**Li4CrMoO8 (Amm2): setting the band gap by means of strain along [010] under uniaxial stress**

At which strain along [010] under uniaxial stress does Li4CrMoO8 (Amm2) attain a band gap of 2.66 eV, within a tolerance of 0.01 eV? Calculations with PBEsol in VASP are used to answer this. Runs can be carried out at -2.4, -1.6, -0.8 and 0 % only.

Starting at 0 %, the value obtained is 2.74 eV. With the first run placed at the limit of the range and its value above the target, the choice of direction is fixed. The workflow proceeds to -1.6 %, for which the result is 2.69 eV. Fitting a straight line to the two most recent runs gives an estimate of about -2.56 %. The nearest setting that can be used is -2.4 %, where the result is 2.66 eV. As this lies within the tolerance, the search terminates here.